Search among 11 crystals that contain tungsten for a formation energy of -0.787 eV/atom, tolerance 0.030 eV/atom. Each candidate run separately with rev-vdW-DF2 in Quantum ESPRESSO. Mean atomic mass for all candidates, known beforehand:

| candidate | structure | mean atomic mass (u) |
|---|---|---|
| WSnSe4 | Pmn2_1 | 103 |
| WPbTe2S2 | P3m1 | 118 |
| WBiI | P-6m2 | 173 |
| WSnSeS3 | P3m1 | 80 |
| TaW2SnS8 | P-6m2 | 77 |
| Ta2W2TeSe7 | P3m1 | 117 |
| Zr2W2TeSe7 | P3m1 | 103 |
| WMo3Se8 | Imm2 | 92 |
| W2Sn2Te7Se | P3m1 | 131 |
| ReW2MoSe8 | Pmm2 | 107 |
| WPBr | P-6m2 | 98 |

Earlier results on crystals that contain tungsten: mean atomic mass and formation energy mostly rise together. A higher mean atomic mass usually means a higher formation energy. This guides which candidate to try. Started with W2Sn2Te7Se. Got -0.005 eV/atom. Over target, so lower mean atomic mass next. Candidate WSnSeS3, mean atomic mass 80 u. Result: -0.429 eV/atom. Too high. Next comes TaW2SnS8, whose mean atomic mass is lower at 77 u. Its result is -0.767 eV/atom. This crystal is the one we wanted. Search done after three runs.